Search over biaxial strain in the (001) plane for the target mean nearest-neighbour distance of RuO2 (rutile)

Runs with PET-OMAD-S in UPET 0.3.1 determine at which biaxial strain in the (001) plane the mean nearest-neighbour distance of RuO2 (rutile) equals 1.9229 Å, within 0.0030 Å. The available runs cover -3.6, -2.4, -1.2 and 0 % and no other settings.

A first run at −2.4 % returns 1.9054 Å. Because stretching a crystal usually moves its atoms apart, a result that is too low points to −1.2 % as the next setting. That run gives 1.9223 Å. The result matches the target of 1.9229 Å within the tolerance, and the search stops after two runs.